### Which share of Se replaced by S gives MgSe (NiAs type) the wanted lattice parameter a

At what share of Se replaced by S does the lattice parameter a of MgSe (NiAs type) reach 3.7006 Å, within 0.0100 Å? Calculations with PBEsol in VASP answer this. The choice of setting is limited to 0, 16.7, 66.7, 83.3 and 100 %.

The first calculation is done at 16.7 %. It gives 3.7968 Å. This is too high. One run does not show which way to go, so a second run is made at 66.7 %. It gives 3.6979 Å. This is within the tolerance of the target. The search ends. Interpolating between runs gives about 65.3 % for exactly 3.7006 Å.